At which thickness of a film with (100) faces does RbGeCl3 (P2_1/m) have a minimum direct gap of 4.078 eV, to within 0.010 eV? We address this with SCAN calculations in VASP 6.6.1. Before these calculations, all structures had been relaxed with PBEsol. The set of possible settings was limited to 5.5, 10.9, 16.4 and 21.9 Å.

We begin at 5.5 Å. The result is 4.293 eV. Since the first setting lies at one end of the range, a result that is too high leaves only one side open. The search moves to 16.4 Å. This run gives 4.116 eV. Moving further in the same direction, we run at 21.9 Å. It returns 4.075 eV. The tolerance is met, and the search stops after three runs.